### Matching a target minimum direct gap of SiGeO4 (P6_3) through adjustment of the pressure

The aim is to determine the pressure at which the minimum direct gap of SiGeO4 (P6_3) reaches 7.22 eV to within 0.02 eV. The question is addressed through calculations with PBE0@PBE in GPAW. The calculations were performed on crystal structures that had first been relaxed with PBE. Runs were possible at 0, 3, 6, 9 and 12 GPa only, and the discussion below is confined to these settings.

As a starting point, the calculation at 0 GPa gives 6.97 eV. An extreme setting was chosen for the first run, and the result falls short of the target. Consequently the search is confined to one side of the range. The next run, at 3 GPa, returns 7.12 eV.

A linear estimate based on the last two runs places the target near 5.0 GPa. The closest setting that can be used is 6 GPa, and there the result is 7.23 eV. The result agrees with the target of 7.22 eV to within the tolerance, so no further runs are required.

The entries below correspond to the runs just described and are given in the order of execution.

```
pressure (GPa)  minimum direct gap (eV)
0                                  6.97
3                                  7.12
6                                  7.23
```